For SiC5 (P3m1), which biaxial strain in the (0001) plane gives a density of 3.48 g/cm³? A result within 0.01 g/cm³ counts. We find out with PBEsol in VASP 6.6.1. The calculations can be done at -1.5, -0.75, 0, +0.75 and +1.5 %. No other settings are available.

At +1.5 %, the first run gives 3.30 g/cm³.

With the value too low, we look to what we know: stretching a crystal usually lowers its density. This points to 0 %, which gives 3.39 g/cm³.

A straight line through the last two points meets the target at roughly −1.50 %. So we try −1.5 % next. The result is 3.49 g/cm³.

That is within the tolerance, so the search stops here.